Calculations with G0W0@PBE in VASP are run on 14 crystals that contain sulfur, one after the other, until one has a band gap of 0.82 eV within 0.02 eV. The geometries used here come from a prior rev-vdW-DF2 relaxation.

For each candidate, the mean atomic mass is known in advance. The values are:

```
candidate   structure  mean atomic mass (u)
Mo4Se5S3           Pm                 72.90
WMo3Te6SeS         Pm                112.36
WMoTe2S2         P3m1                 99.85
Ga4TeSe2S          Cm                 74.56
Sc2Ge2S5        P-3m1                 43.94
Mo2TeSeS2        P3m1                 77.10
GeSnS2         Pmc2_1                 63.86
Ge4Se3S          Pmm2                 69.94
HfSn2SeS5        P3m1                 72.80
Sn4TeSe2S          Pm                 99.06
Ge4Te3S            Pm                 88.17
WMo3Te6S2          Pm                108.45
Ge3SnSe2S2         Pm                 69.83
W2Te3S           P3m1                130.42
```

Earlier data on crystals that contain sulfur show a trend. A higher mean atomic mass mostly comes with a smaller band gap.

Ge4Te3S is calculated first. The band gap is 0.38 eV.

This is too low. A crystal with a lower mean atomic mass is next: Sc2Ge2S5, with 43.94 u. It gives 1.26 eV.

A linear estimate from the last two results gives a mean atomic mass of about 66.06 u. The closest remaining candidate is GeSnS2 (63.86 u), which gives 1.17 eV.

The result exceeds the target. We move to Mo2TeSeS2, with a higher mean atomic mass of 77.10 u, and get 0.80 eV.

This is the crystal sought. The search ends after four runs.